Searching crystals of space group P3_221 for a given density

Among 14 crystals of space group P3_221, we look for one with a density of 6.65 g/cm³, within 0.20 g/cm³, calculating each candidate separately with PBE in VASP. The table below lists the mean atomic mass of each candidate, which is already known.

| candidate | mean atomic mass (u) |
|---|---|
| CoO | 37.47 |
| C | 12.01 |
| V | 50.94 |
| Al | 26.98 |
| B | 10.81 |
| BaW | 160.59 |
| LiCl | 21.20 |
| Ge | 72.63 |
| RbBr | 82.69 |
| In | 114.82 |
| SrMo | 91.78 |
| ZnS | 48.72 |
| Te | 127.60 |
| SiO2 | 20.03 |

The choice here is guided by earlier results for crystals of space group P3_221: a higher mean atomic mass mostly comes with a higher density.

1. First in line is BaW, with a calculated value of 9.66 g/cm³.
2. Too high. A lower mean atomic mass should help, so SrMo (91.78 u) comes next and yields 5.91 g/cm³.
3. A linear estimate from the last two results places the target near a mean atomic mass of 105.36 u. The closest remaining candidate is In (114.82 u), which yields 6.69 g/cm³.

With this result, the search has found its crystal after three runs.